## A search among crystals that contain phosphorus for a given effective hole mass

We searched among 9 crystals that contain phosphorus for one with an effective hole mass of 1.76 mₑ, within 0.01 mₑ, calculating the effective hole mass with LDA in CP2K for one candidate at a time.

The candidates and their minimum direct gap, taken from earlier calculations, are summarised in the following table.

```
candidate,structure,minimum direct gap (eV)
Al3As2P,I-4m2,1.789
InP,wurtzite,0.567
Ga3AsP2,Imm2,1.257
AlBP2,R3m,1.604
Ga4As3P,Pc,0.715
CaCd2P2,P-3m1,0.839
Al5As2P3,I-4m2,1.540
Al2GaIn3P6,P3m1,0.752
GaPO4,Pnma,3.951
```

Since earlier results for crystals that contain phosphorus show that a larger effective hole mass is mostly found where the minimum direct gap is larger, the search was directed accordingly.

We began with Al3As2P, for which the calculation yields 0.27 mₑ. This is below the target, so we turned to a crystal with a larger minimum direct gap, namely GaPO4 (3.951 eV), which gives 1.76 mₑ. With agreement within the tolerance, this crystal is the one sought, found after two runs.